# Choosing the biaxial strain in the (0001) plane at which Si3Ge (R3m) attains a required volume per atom

We want the biaxial strain in the (0001) plane at which Si3Ge (R3m) has a volume per atom of 21.40 Å³, within 0.07 Å³. To find it, runs are made with Tersoff in LAMMPS 22 Jul 2025. Only the settings -2.4, -1.2, 0, +1.2 and +2.4 % are available for calculation.

The search starts at -1.2 %. The result there is 20.27 Å³. As things stand the result is too low. We know that stretching a crystal usually gives it more volume, and this points towards 0 %. That setting gives 20.64 Å³.

From the last two runs, a linear estimate places the target near +2.5 %. The run at +2.4 %, the nearest available, yields 21.40 Å³. With 21.40 Å³ at +2.4 %, the result is close enough to 21.40 Å³, and the search ends after three runs.